**Finding the biaxial strain in the (100) plane at which KLaHfTiO6 (Pmm2) reaches a set density**

Using PBEsol in VASP, runs at several settings of biaxial strain in the (100) plane are made until the density of KLaHfTiO6 (Pmm2) lies within 0.020 g/cm³ of 6.610 g/cm³. Results can be obtained for -1.2, 0, +1.2 and +2.4 %, and for no other settings.

A first calculation at 0 % yields 6.486 g/cm³.

The value so far is too low. Since stretching a crystal usually lowers its density, the next setting is -1.2 %, which gives 6.598 g/cm³.

Here the result meets the target of 6.610 g/cm³ within the tolerance, and the search is finished.